## Rb2GeF6 (P-3m1): finding the pressure that gives the wanted minimum direct gap

Our target is a minimum direct gap of 7.32 eV for Rb2GeF6 (P-3m1), within 0.02 eV. We vary the pressure and calculate each setting with r2SCAN in the unnamed plane-wave code. At present the workflow accepts just the settings 0, 0.3, 0.7, 1.5, 3, 5, 7.5 and 10 GPa.

At 0 GPa, the first calculation yields 7.26 eV. Because the first run starts at the end of the available range and falls short of the target, the search continues only on the remaining side. Setting 0.7 GPa follows and yields 7.33 eV. That meets the tolerance, and the search for 7.32 eV ends here. An interpolation between the runs puts the exact value of 7.32 eV at about 0.600 GPa.